Among 10 crystals that contain potassium, a crystal is sought whose elastic constant C33 lies within 20.00 GPa of 478.56 GPa. The elastic constant C33 is obtained candidate by candidate from r2SCAN calculations in the unnamed code. Earlier calculations give the following values of the volume per atom for the candidates.

| candidate | structure | volume per atom (Å³) |
|---|---|---|
| RbKSn2O3 | R-3m | 22.40 |
| KBiO2 | R-3m | 17.42 |
| Rb2KTa3O9 | P3m1 | 13.07 |
| KSnSb | P6_3mc | 36.81 |
| K3Ta2NbO9 | P4/mmm | 12.72 |
| KGeSb | P6_3mc | 32.15 |
| K3NaS2O8 | P-3m1 | 14.45 |
| KNaTa2O6 | P4/mmm | 12.49 |
| K3NaSe2O8 | P-3m1 | 15.78 |
| Rb2KNb3O9 | P3m1 | 13.47 |

Among crystals that contain potassium, earlier results indicate that a larger volume per atom mostly goes with a lower elastic constant C33. The selection of candidates is guided accordingly.

The first candidate is K3Ta2NbO9, whose elastic constant C33 comes out as 448.74 GPa.

Because the result is too low, a candidate with a smaller volume per atom followed, namely KNaTa2O6 with 12.49 Å³. The calculated value is 472.11 GPa.

The result matches the target of 478.56 GPa, so this is the crystal that was looked for.